Search among crystals of three elements for a set elastic constant C33

Task: find which of 11 crystals of three elements has an elastic constant C33 of 255 GPa, within 10 GPa. The elastic constant C33 is calculated for one candidate at a time, with PET-MAD-S 1.6 in UPET 0.3.1.

From earlier calculations, the volume per atom of every candidate is known. It is listed below.

```
candidate,structure,volume per atom (Å³)
AlB4As5,R3m,15.349
AgBiTe2,R3m,37.545
ZnSn2Te3,P-3m1,29.106
Si7SnC8,R3m,11.055
Al6Cu2Ru,P-3m1,16.234
HfPt4Ge,P-6m2,16.282
GeSn5N8,R-3m,12.647
In2PN,P3m1,20.275
Hf2Ta3C5,R-3m,11.614
Sr3SeS2,P-3m1,28.667
CdGeN2,R3m,13.572
```

The choice follows a trend seen in earlier results. For crystals of three elements, those with a larger volume per atom mostly have a lower elastic constant C33.

Hf2Ta3C5 is calculated first and gives 376 GPa. The result is above target. We move to a larger volume per atom and pick In2PN (20.275 Å³). Result: 176 GPa. By a straight line through the last two results, the target lies near 16.854 Å³ in volume per atom. HfPt4Ge is closest at 16.282 Å³. It gives 273 GPa. Search closed. Based on the results so far and the search rule, the target crystal should have a volume per atom between 16.282 Å³ and 20.275 Å³. No untried candidate falls in that range. The closest result was that of HfPt4Ge, at 273 GPa.